The aim is to find the shear strain between [100] and [001] at which the mean nearest-neighbour distance of NaLaTi2O6 (P4/mmm) reaches 2.0917 Å within 0.0006 Å. Each run uses PBE in VASP. Only the settings 0, +1.8, +3.6 and +5.4 % are available for calculation.

A first calculation at 0 % gives 2.0978 Å. At the starting setting, which lies at one end of the range, the value came out too high. All remaining candidates lie on one side of this setting. Of these, +1.8 % was run next. Its result is 2.0946 Å. A linear estimate from the last two runs places the target near +3.4 %. The run at +3.6 %, the nearest available setting, gives 2.0918 Å. This result matches the target of 2.0917 Å within the tolerance. The search ends here, after three runs.

The table below summarizes the runs described above in their original sequence.

```
strain (%)  mean nearest-neighbour distance (Å)
0                                        2.0978
1.8                                      2.0946
3.6                                      2.0918
```